In this exercise we ask at which biaxial strain in the (001) plane the volume per atom of TiNbN2 (P4/mmm) reaches 9.70 Å³, within 0.02 Å³. We answer the question with PBEsol calculations in Quantum ESPRESSO 7.5. The set of possible settings is fixed: runs can be made at -2.4, -1.6, -0.8 and 0 %, but not at any other value.

At 0 %, where we start, the calculation gives 9.95 Å³. Our current result is too high, and we know that stretching a crystal usually gives it more volume. This tells us which side of the range to search, and the next run, with -0.8 %, gives 9.83 Å³. A linear estimate from the last two runs puts the target at roughly -1.67 %. The nearest setting available is -1.6 %, which gives 9.71 Å³. Since the value now falls within the tolerance, no further runs are needed, and the search finishes after three runs.